Finding the pressure that gives WSe2 (P6_3/mmc) a chosen lattice parameter c

For WSe2 (P6_3/mmc), the lattice parameter c is to be brought to 12.735 Å within 0.020 Å by choosing the pressure. Runs use LDA in VASP. The available settings are 0, 0.5, 1, 1.5 and 2 GPa, and no others.

At 0 GPa, the first calculation gives 12.827 Å. The value so far is too high. Since pressure usually shortens the lattice parameters, the next setting is 0.5 GPa, on the side this points to. It gives 12.724 Å. This lies close enough to the target of 12.735 Å, and the search stops after two runs. An interpolation between the runs gives about 0.447 GPa for exactly 12.735 Å.